The task: find the biaxial strain in the (0001) plane at which Co2Pd (CdI2 type) has a Fermi velocity of 4.15 ×10⁵ m/s, within 0.02 ×10⁵ m/s. We calculate with PBEsol in VASP. We treat the settings as a discrete list: -3, -2, -1 and 0 %. A run at any value outside this list is not possible.

We begin at 0 %, which gives 3.83 ×10⁵ m/s.

Our first choice is the setting at one end of the range, and the result is too low. Only one side is left to search. We continue with -2 %, which gives 4.03 ×10⁵ m/s.

A straight line through the last two runs reaches the target at about -3.2 %. The nearest available setting is -3 %, which gives 4.16 ×10⁵ m/s.

This result meets the target within the tolerance, and the search ends.

For reference, the table sets out all the runs so far, from first to last.

```
strain (%)  mean Fermi velocity (×10⁵ m/s)
0                                     3.83
-2                                    4.03
-3                                    4.16
```